Choosing strain along [001] under uniaxial stress to set the maximum zone-centre phonon frequency without LO shift of ZrO2 (I4_1/amd)

I search for the strain along [001] under uniaxial stress that brings the maximum zone-centre phonon frequency without LO shift of ZrO2 (I4_1/amd) to 615.6 cm⁻¹ ± 0.4 cm⁻¹, calculating with PBEsol in VASP 6.6.1. Runs are available at -1, -0.5, 0, +0.5 and +1 % and at no other settings.

Starting at +1 %, I get 620.3 cm⁻¹.

My first run used the setting at one end of the range, and its result came out too high. That leaves only settings on one side, so I ran +0.5 % next, which gives 618.1 cm⁻¹.

A linear estimate from the two latest runs gives about -0.07 %. The closest setting I can use is 0 %. It gives 615.9 cm⁻¹.

It matches the target of 615.6 cm⁻¹ within the tolerance. Search complete.